**Electron affinity across films with (001) faces: finding a suitable candidate**

The task is to find which of 10 films with (001) faces has an electron affinity of 4.5 eV, within 0.1 eV. The electron affinity is computed with PBE in VASP 6.6.1, one candidate at a time.

From earlier calculations, the mean nearest-neighbour distance of each candidate is already known:

```
candidate,crystal structure,film,mean nearest-neighbour distance (Å)
YN(001),rock salt,9.8 Å,2.351
LiCl(001),rock salt,7.7 Å,2.513
ZnS2(001),Pa-3,6.0 Å,2.198
VMnO4(001),P2_1/c,4.9 Å,1.772
MgWO4(001),P2/c,7.5 Å,1.859
Sc2AlN3(001),–,"13 Å, Sc at the surface",2.075
SiO2(001),P4_12_12,10.6 Å,1.600
ZnO(001),rock salt,8.7 Å,2.153
MgSiO3(001),Pnma,9.7 Å,1.825
ZnBi2O6(001),P4_2/mnm,19.9 Å,2.097
```

In earlier results for films with (001) faces, candidates with a larger mean nearest-neighbour distance mostly showed a smaller electron affinity. That trend guides the selection here.

Starting with ZnBi2O6(001), we obtain 6.7 eV. Too high. We move to a crystal with a larger mean nearest-neighbour distance, namely LiCl(001) (2.513 Å), which gives 1.3 eV. The last two results, joined by a straight line, indicate a mean nearest-neighbour distance of about 2.266 Å. The next candidate is therefore ZnS2(001), whose mean nearest-neighbour distance of 2.198 Å is closest, and the calculation gives 3.7 eV. Too low. We move to a crystal with a smaller mean nearest-neighbour distance, namely ZnO(001) (2.153 Å), which gives 4.5 eV. This is close enough to the target, and the search among the candidates ends here after four runs.